Here there are 8 crystals that contain boron, and the goal is the one whose Grüneisen parameter comes to 0.54, within 0.05. Each candidate is calculated separately with PBEsol, using Quantum ESPRESSO.

The earlier calculations give us the bulk modulus of every candidate, as the table shows:

| candidate | bulk modulus (GPa) |
|---|---|
| Mg3PbB (Pm-3m) | 54.1 |
| BPSe4 (I-4) | 30.3 |
| HfTaB4 (Pmmm) | 291.2 |
| BNO4 (I-4) | 121.7 |
| BPO4 (I-4) | 56.7 |
| YRh3B (Pm-3m) | 203.2 |
| GaBN2 (P-4m2) | 264.4 |
| BAsO4 (I-4) | 52.1 |

So, going by earlier results for crystals that contain boron, a higher bulk modulus mostly means a larger Grüneisen parameter, and that is how the candidate is chosen.

Beginning with BNO4, we get a Grüneisen parameter of 0.79.

We're above the target, so we pick BPO4, whose bulk modulus of 56.7 GPa is lower. That gives 0.56.

This is the one we wanted, and the search ends after two runs.